**Picking a candidate from point defects in crystals that contain sulfur by change in volume per atom**

Which of these 12 point defects in crystals that contain sulfur has a change in volume per atom of 2.31 %, to within 0.10 %? We find out by calculating candidates one after another with MACE-MPA-0 in MACE 0.3.16.

From earlier calculations, the candidates have the following values of distance to the site's neighbours:

```
candidate	crystal structure	defect	mean distance to neighbours (Å)
Sn2PbSe2S	P3m1	25% Bi	2.950
Ba2SnS4	P2_1/c	Se-doped, cell of 28 atoms	2.569
Cu2AuAsS4	P-42m	Zn-doped, cell of 32 atoms	2.354
IrS2	Pa-3	Fe-doped, cell of 24 atoms	2.253
Mg2Zn4SeS5	P3m1	As-doped, cell of 36 atoms	2.509
CdS	I-4m2	As-doped, −0.5% biaxial strain in the (001) plane, cell of 32 atoms	2.592
AlCuHg2S4	I-4	Bi-doped, cell of 40 atoms	2.757
ZnCd2HgS4	P3m1	25% As	2.670
RuS2	Pa-3	Cl-doped, cell of 48 atoms	2.446
ZnCdSeS	P3m1	In-doped, cell of 32 atoms	2.592
Mg3ZnS4	P-6m2	Li-doped, cell of 32 atoms	2.625
Cd3HgSeS3	R3m	Al-doped, cell of 32 atoms	2.359
```

For point defects in crystals that contain sulfur, earlier results point to a trend: the distance to the site's neighbours and the change in volume per atom mostly rise together. So a larger distance to the site's neighbours suggests a larger change in volume per atom, and we pick accordingly.

1. For the first candidate, As-doped Mg2Zn4SeS5, the change in volume per atom is 1.34 %.
2. Since the value is too low, we try Li-doped Mg3ZnS4, which has a larger distance to the site's neighbours of 2.625 Å. Result: 1.66 %.
3. Below target, so on to ZnCd2HgS4 with 25% As, where the distance to the site's neighbours is larger (2.670 Å). It gives 2.25 %.

This crystal fits the requirement, which wraps up the search after three runs.